At which pressure does the minimum direct gap of AlN (wurtzite) hit 4.5 eV, within 0.1 eV? We find out by running PBEsol calculations in VASP 6.6.1. We can run the calculations at 0, 5, 10 and 20 GPa and at no other settings.

The first run, at 0 GPa, gives 4.1 eV. Too low at the very first setting, which was already at the edge of the range. So the search can only continue on one side, and 5 GPa is the next stop. It returns 4.3 eV. A linear estimate from the last two points puts the target near 10.0 GPa, so we run the closest setting, 10 GPa, and get 4.5 eV. That result is within the tolerance, which wraps up the search after three runs.

To keep things easy to follow, all runs so far are collected below in the order they were done.

| pressure (GPa) | minimum direct gap (eV) |
|---|---|
| 0 | 4.1 |
| 5 | 4.3 |
| 10 | 4.5 |